The aim was a Debye temperature of 268.60 K for YSb (rock salt), within 9.00 K, by varying the share of Sb replaced by P. Calculations used PBEsol in VASP 6.6.1. Only 0, 25, 50, 75 and 100 % are available as settings for the runs.

At 75 %, the result is 377.35 K.

This is too high. To find the direction, we made a second run at 50 %, which gives 330.62 K.

A straight line through the last two runs points to about 17 %. The run at 25 %, the nearest setting, gives 296.22 K.

A straight line through the last two runs reaches the target at about 5 %. The nearest available setting is 0 %, which gives 266.72 K.

This is within the tolerance, and the search ends.